**Finding a crystal with the wanted elastic constant C12 among crystals of two elements**

We look for a crystal with an elastic constant C12 of 60.24 GPa, give or take 6.00 GPa, among 13 crystals of two elements. The elastic constant C12 is computed for one candidate after another, with PBE in the unnamed plane-wave code.

Below is the volume per atom of each candidate, as found in earlier calculations.

| candidate | volume per atom (Å³) |
|---|---|
| SnSe2 (I-42d) | 34.6 |
| CaCu5 (P6/mmm) | 15.3 |
| GeSn (R-3m) | 30.4 |
| KCl (rock salt) | 32.5 |
| RuSi (P2_13) | 13.3 |
| SiC (P6_3mc) | 10.5 |
| FeNi3 (Cu3Au type) | 11.1 |
| SnS2 (Fd-3m) | 24.5 |
| NbC (NiAs type) | 11.3 |
| YPb3 (Cu3Au type) | 29.4 |
| Nb3Si (Pm-3n) | 16.7 |
| LaC2 (I4/mmm) | 17.1 |
| WPb2 (P6_422) | 22.8 |

Earlier results for crystals of two elements show that those with a larger volume per atom mostly have a lower elastic constant C12, which helps choose where to look next.

1. We start with Nb3Si, which gives an elastic constant C12 of 113.63 GPa.
2. The result is too high, so the next volume per atom should be larger. WPb2 has 22.8 Å³. It gives 63.48 GPa.

This crystal meets the requirement, which finishes the search after two runs.